The aim of this part was to find the pressure at which the volume per atom of InB7N8 (Amm2) reached 9.510 Å³, within 0.040 Å³. To answer this, calculations were run with rev-vdW-DF2 in VASP. Runs were possible only at the settings 0, 1, 2 and 4 GPa, so the calculations were limited to these values.

The first setting tried was 4 GPa, and the result was 9.176 Å³. At this point the value was too low. From physics, pressure lowers the volume per atom. Following this, 1 GPa was run next and gave 9.723 Å³. A straight line through the last two runs reached the target at about 2.2 GPa. The nearest available setting was 2 GPa, which gave 9.514 Å³. As this was close enough to 9.510 Å³, the search was finished.